At which biaxial strain in the (001) plane does the volume per atom of AlWO4 (Cmmm) reach 9.89 Å³, within 0.02 Å³? This is determined by calculations with r2SCAN-L in VASP 6.6.1. No settings other than -0.75, 0, +0.75 and +1.5 % were considered in the calculations.

At +1.5 %, the first run yields 10.20 Å³. The next run used +0.75 %, which gave 10.09 Å³. This setting was chosen on the side indicated by physics, since stretching a crystal usually gives it more volume and the preceding value was too high. By a linear estimate from the last two runs, the target lies at about -0.61 %. The run is made at the nearest available setting, -0.75 %, and gives 9.89 Å³. The target 9.89 Å³ is thereby reached within the tolerance, and no further runs were made.